Candidates: 12 crystals that contain niobium. Target maximum zone-centre phonon frequency without LO shift 646 cm⁻¹ ± 20 cm⁻¹. One calculation per candidate, PBE, VASP.

Known mean atomic mass for all candidates:

```
candidate  structure  mean atomic mass (u)
NaLiNb2O4      P-3m1                  35.0
LiNbWO6           R3                  42.2
Nb3Al8          C2/m                  45.0
ScNbO4          Cmmm                  33.6
Li2NbBiO6        R-3                  41.2
NbO2        P4_2/mnm                  41.6
NbAl3Pt2      Pmc2_1                  94.0
Nb3Ir          Pm-3n                 117.7
Nb4CN3          Cmmm                  53.2
TaNbP2            Cm                  84.0
Nb5CN4          I4/m                  53.3
NbAg3Se4       P-43m                  91.6
```

Guide for the search: in earlier results for crystals that contain niobium, maximum zone-centre phonon frequency without LO shift mostly falls as mean atomic mass rises, a higher mean atomic mass going with a lower maximum zone-centre phonon frequency without LO shift.

1. The first candidate, NbAl3Pt2, gives 381 cm⁻¹.
2. Below target, so lower mean atomic mass next: Nb5CN4, mean atomic mass 53.3 u, gives 651 cm⁻¹.

This is the crystal sought. Search closed.